Matching a target linear thermal expansion coefficient at 300 K within a set of crystals with the half-Heusler structure that contain tin

In this protocol the linear thermal expansion coefficient at 300 K of 14 crystals with the half-Heusler structure that contain tin is calculated one crystal after the other with PBEsol in VASP until one of them reaches 19.1 ×10⁻⁶/K within 0.5 ×10⁻⁶/K. The starting point is the Debye temperature of the candidates, taken from earlier calculations and given in the following table.

```
candidate  elastic Debye temperature (K)
InNiSn                             282.0
LuZnSn                             206.2
MgAuSn                             225.2
TiNiSn                             408.8
ZrNiSn                             394.3
LiInSn                             234.8
HfPdSn                             294.8
MgZnSn                             258.7
ScAuSn                             276.2
ScAgSn                             286.1
LiAlSn                             343.2
TiPtSn                             301.4
ScCuSn                             368.0
MgCuSn                             316.9
```

Among crystals with the half-Heusler structure that contain tin, a higher Debye temperature has in earlier results mostly gone together with a smaller linear thermal expansion coefficient at 300 K. The search uses this to decide which candidate to try.

For TiNiSn, with which the search opens, the result is 8.5 ×10⁻⁶/K.

Because the last result is too low, we move to MgZnSn, whose Debye temperature of 258.7 K is lower. The calculation yields 19.3 ×10⁻⁶/K.

This crystal thus meets the target within the tolerance, which concludes the search after two runs.